## Finding the biaxial strain in the (001) plane at which Al2Co3Cu3 (Amm2) reaches a target volume per atom

The task is to tune the biaxial strain in the (001) plane for Al2Co3Cu3 (Amm2) until its volume per atom is 11.89 Å³, give or take 0.01 Å³. Each run is a MACE-MPA-0 calculation in MACE. Runs are possible only at -0.75, 0, +0.75 and +1.5 %.

The search begins at 0 %, where the value is 11.80 Å³.

So far the value is too low. Physics helps here: stretching a crystal usually gives it more volume. The next run therefore uses +0.75 % and gives 11.89 Å³. This meets the target of 11.89 Å³. The search took two runs.